We search 10 crystals of space group Pnma for a minimum direct gap of 6.642 eV, allowing a deviation of 0.200 eV. The calculations, one candidate at a time, use r2SCAN in VASP.

Earlier calculations already give the mean nearest-neighbour distance for each candidate, as listed in the following table.

```
candidate  mean nearest-neighbour distance (Å)
Ca2Si                                     3.03
TlAgTe                                    3.00
TlPbBr3                                   3.10
AlPO4                                     1.57
LaYO3                                     2.28
CuAgS                                     2.32
SrSnO3                                    2.16
Li3VO4                                    1.80
CaLiN                                     2.19
CsGeI3                                    3.12
```

The choice of candidates is guided by earlier results for crystals of space group Pnma, in which a larger mean nearest-neighbour distance mostly comes with a smaller minimum direct gap. As a first candidate we take CsGeI3, which gives 2.584 eV. Too low. A crystal with a smaller mean nearest-neighbour distance should bring us closer, so we try SrSnO3 with 2.16 Å, which gives 2.631 eV. The result lies below the target. Following the rule of thumb, we pick a crystal whose mean nearest-neighbour distance is smaller, namely AlPO4 (1.57 Å), and obtain 6.617 eV. That makes this crystal the one sought, and no further candidates need to be checked.